The aim is to identify, among 12 crystals of space group Fm-3m, one whose density equals 6.224 g/cm³ within 0.300 g/cm³. Each candidate is calculated separately in Quantum ESPRESSO using LDA. The values of the mean atomic mass, known beforehand for all candidates, are given in the table below.

```
candidate,mean atomic mass (u)
Au3Mo,171.7
KLaTi2O6,37.0
AlNi3,50.8
Ba2FeI6,121.3
Li3Mg,11.3
Ba2LaSbS6,72.8
La2MnRuO6,53.0
Pd3Te,111.7
Ba2TaBiO6,76.1
TaSn2BiO6,72.3
Sr2FeCoO6,38.6
BaSrHf2O6,67.8
```

Among crystals of space group Fm-3m, earlier results indicate that a higher mean atomic mass mostly goes with a higher density. The choice of candidates follows this trend. The search begins with Ba2TaBiO6, for which the calculated density is 8.252 g/cm³. With the value too high, La2MnRuO6 is chosen next for its lower mean atomic mass of 53.0 u. The calculation returns 7.779 g/cm³. Too high, so KLaTi2O6 is tried next, with a lower mean atomic mass of 37.0 u. Its result is 5.374 g/cm³. From the last two results, a linear estimate suggests a mean atomic mass of about 42.7 u. The nearest candidate still available is Sr2FeCoO6, with a mean atomic mass of 38.6 u. It returns 6.178 g/cm³. This is close enough to the target of 6.224 g/cm³, and the search concludes with this crystal after four runs.